## The biaxial strain in the (010) plane at which SiSn3O8 (Pmmm) reaches a target minimum direct gap

To find the biaxial strain in the (010) plane giving SiSn3O8 (Pmmm) a minimum direct gap of 1.204 eV (tolerance 0.040 eV), a series of PBE calculations was carried out in VASP 6.6.1. Runs can be carried out at -2, -1, 0, +1 and +2 %, and nowhere in between.

The initial calculation, at 0 %, returns 0.834 eV. This lies below the target. To establish the direction, a second run is carried out at −2 %, which gives 1.210 eV. This meets the target within the tolerance, so the search is complete after two runs. By interpolation, a value of exactly 1.204 eV corresponds to about −1.97 %.